Goal: a lattice parameter c of 9.90 Å (within 0.04 Å) for Al2Ga2InAs5 (Cm), to be reached by adjusting the share of As replaced by P. All runs used MACE-MPA-0 in MACE 0.3.16. Settings available for the runs: 0, 20, 60, 80 and 100 %. Nothing in between could be run.

The first run, at 0 %, gave 10.08 Å.

The first run had used a setting at one end of the range, and its result was too high. Only settings on one side were left, so 60 % came next. It gave 9.82 Å.

Target bracketed by 0 % and 60 %. Next run at 20 %, in between: 10.01 Å.

Between the neighbouring settings 20 % and 60 % the result crossed the target, 9.90 Å, but neither run landed within the tolerance. Best result: 60 %, giving 9.82 Å. A straight-line estimate placed the target near 43 %.

The table below records every run, in the order in which it was carried out.

| share replaced (%) | c (Å) |
|---|---|
| 0 | 10.08 |
| 60 | 9.82 |
| 20 | 10.01 |